Task: among 11 films that contain zinc, identify one whose surface energy is 0.409 J/m² to within 0.070 J/m². The surface energy is obtained with SevenNet-0+D3(BJ) calculations in SevenNet, one crystal at a time.

The candidates and their mean nearest-neighbour distances, as found in earlier calculations, are given in the table.

```
candidate        crystal structure    film  mean nearest-neighbour distance (Å)
InGaZnO4(11-20)                R3m   5.0 Å                               1.9493
MgZn2O3(100)                Cmc2_1   4.9 Å                               1.9135
MgZnO2(101)               I4_1/amd   7.7 Å                               2.0382
ZnSiN2(11-20)                 R-3m   8.5 Å                               1.8538
Mg3Zn2O5(010)                 Immm   8.6 Å                               2.1044
ZnHg2Te2Se(100)              I-4m2   6.7 Å                               2.6409
Mg2ZnO3(001)                  Immm  18.1 Å                               2.0767
ZnGaTlO4(11-20)                R3m   6.8 Å                               1.9717
Sr2ZnBiP(010)               P2_1/m   8.9 Å                               2.6099
ZnCdTeSe(11-20)                R3m   4.4 Å                               2.5047
ZnTe(10-10)               wurtzite   7.4 Å                               2.5796
```

For films that contain zinc, earlier results show the surface energy is mostly lower where the mean nearest-neighbour distance is larger. That points the way.

Candidate 1 is InGaZnO4(11-20), with a surface energy of 1.311 J/m². Above target, so the next candidate has a larger mean nearest-neighbour distance. This is Mg3Zn2O5(010), at 2.1044 Å, giving 1.184 J/m². Too high, so ZnCdTeSe(11-20) is tried next, with its larger mean nearest-neighbour distance of 2.5047 Å. Result: 0.362 J/m². This crystal therefore meets the requirement, which ends the search.